At what share of Ir replaced by Cu does the mean nearest-neighbour distance of YIr (CsCl type) reach 2.9656 Å, within 0.0020 Å? Calculations with PET-OMAD-S in UPET 0.3.1 answer this question. The settings open to calculation are 0, 25, 50, 75 and 100 %.

Starting at 50 %, we obtain 2.9421 Å. The value falls short of the target. To learn the direction, we try 100 %, which gives 2.9652 Å. The tolerance is satisfied. The search therefore ends.